Searching crystals that contain silicon for a target Young's modulus

Which of 12 crystals that contain silicon reaches a Young's modulus of 198.0 GPa within 9.0 GPa? I address this with r2SCAN calculations in the unnamed code, one candidate after another.

Earlier calculations give the volume per atom for each candidate, as summarised below.

```
candidate  structure  volume per atom (Å³)
SiGeSn2O8       P2/m                10.260
Si3Ge          P-4m2                20.723
LiCoIrSi        R-3m                11.050
ZrTaSi2         R-3m                18.192
Pd3PtSi4          Pm                14.852
NiSiGe        P4/mmm                14.170
AlRu2Si       P4/mmm                12.715
Ti3SiC2     P6_3/mmc                12.006
Si3GeO8         C2/m                 8.153
IrSi           P2_13                13.246
SiGe7         Pmn2_1                22.407
TiWSiC3         P3m1                12.095
```

I guide the selection by a trend seen in earlier results for crystals that contain silicon: a larger volume per atom mostly comes with a lower Young's modulus. Ti3SiC2 is calculated first and gives 357.6 GPa. Since the value is too high, the next candidate should have a larger volume per atom. I take ZrTaSi2 (18.192 Å³), which yields 165.7 GPa. The value lies below the target, so I select Pd3PtSi4, with a smaller volume per atom of 14.852 Å³. I find 193.6 GPa. I therefore take this crystal as the one I was looking for, since its result meets the target within the tolerance. In total I made three runs.